At which pressure does the birefringence of SrBi2O6 (P-31m) come to -0.264, within 0.003? To answer this, PBEsol calculations are run in the unnamed code at several settings. No run can be made at settings other than 0, 3, 6, 9 and 12 GPa.

At 0 GPa, the first calculation gives -0.338. With the first run at the edge of the available settings already too low, the search can only continue in one direction. It proceeds to 6 GPa, where the result is -0.293.

The last two results define a straight line that reaches the target at about 9.9 GPa. Since the closest setting available is 9 GPa, the next run uses it and gives -0.275. A straight line through the last two runs reaches the target at about 10.8 GPa. The nearest available setting is 12 GPa, which gives -0.258. Since 9 GPa and 12 GPa are neighbours among the available settings and their results bracket -0.264 without either being within the tolerance, no setting satisfies the search. The best available is 12 GPa, at -0.258. Linear interpolation gives about 10.9 GPa for the target.

Each run mentioned above is summarised in the table that follows, in the order it was made.

```
pressure (GPa)  birefringence, extraordinary less ordinary index
0                                                         -0.338
6                                                         -0.293
9                                                         -0.275
12                                                        -0.258
```